**Looking through crystals that contain nickel for a target density**

Which of 10 crystals that contain nickel has a density of 4.01 g/cm³, within 0.40 g/cm³? We calculate the density with PET-OMat-S in UPET, one candidate at a time. The table below lists the mean atomic mass of each candidate, which is already known.

| candidate | mean atomic mass (u) |
|---|---|
| Ta2Ni3Ru3 (Pmmm) | 105 |
| BaSrNi2S6 (P-3m1) | 53 |
| CoNi6Pt (R-3m) | 76 |
| KNiF3 (P4/mmm) | 31 |
| NiCuBC (Amm2) | 36 |
| TiAl2Ni (Heusler) | 40 |
| Fe2CoNi2Pt3 (R3m) | 109 |
| Ta4Co7Ni (C2/m) | 100 |
| MnNi6Pd (P4/mmm) | 64 |
| NiAu5Sn6 (R-3) | 146 |

Earlier results for crystals that contain nickel show that those with a higher mean atomic mass mostly have a higher density. We use this to guide the choice of the next candidate.

1. First, we calculate MnNi6Pd. The result is 9.16 g/cm³.
2. The value lies above the target. We therefore choose a crystal with a lower mean atomic mass, namely NiCuBC (36 u), which gives 7.03 g/cm³.
3. Too high. The next choice is KNiF3, with a lower mean atomic mass of 31 u, and it yields 3.82 g/cm³.

With a result this close to 4.01 g/cm³, this crystal is the answer, found after three runs.